Among 11 crystals of three elements, a crystal is sought whose Young's modulus lies within 10 GPa of 91 GPa. The Young's modulus is obtained candidate by candidate from PET-OMat-S calculations in UPET.

Earlier calculations give the following values of the mean nearest-neighbour distance for the candidates.

| candidate | mean nearest-neighbour distance (Å) |
|---|---|
| NiCu5Sn2 (Amm2) | 2.6059 |
| Sc2TeSe (R-3m) | 2.7769 |
| Mg3AsP (Pmm2) | 2.6264 |
| VMoN2 (Pmm2) | 2.1139 |
| ZrRuSi2 (Pmn2_1) | 2.5489 |
| VWC (Pna2_1) | 2.0453 |
| HfCdN2 (I4_1/amd) | 2.2248 |
| Al2GaN3 (I-4m2) | 1.9155 |
| Mn2ReSi (Heusler) | 2.4922 |
| Cr6GaPb (Pm-3) | 2.2238 |
| ZrCr2N3 (I4/mmm) | 2.0535 |

Earlier results for crystals of three elements show that those with a larger mean nearest-neighbour distance mostly have a lower Young's modulus, and this guides the choice of candidates. The search started from Mn2ReSi, for which the calculated Young's modulus is 233 GPa. As the value is too high, the search moved to a larger mean nearest-neighbour distance, taking Sc2TeSe (2.7769 Å). The outcome was 86 GPa. The result matches the target of 91 GPa, so this is the crystal that was looked for.